### Tuning the lattice parameter a of CdSnO2 (P4mm) by pressure

Using VASP with PBE+D3(BJ), we change the pressure for CdSnO2 (P4mm) until its lattice parameter a lies within 0.002 Å of 3.943 Å. You can run the calculation at 0, 1.5, 3, 4.5 and 6 GPa, but at no other setting.

At 6 GPa, the first result is 3.922 Å. So far the result is too low, and pressure usually shortens the lattice parameters. The search therefore moves to 3 GPa and obtains 3.931 Å. The linear estimate from the last two runs is about -1.0 GPa, so the next run is at 0 GPa, the closest available setting: 3.967 Å. A straight line through the last two runs reaches the target near 2.0 GPa. The nearest available setting is 1.5 GPa, which gives 3.944 Å. That meets the target 3.943 Å within the tolerance. Search complete after four runs.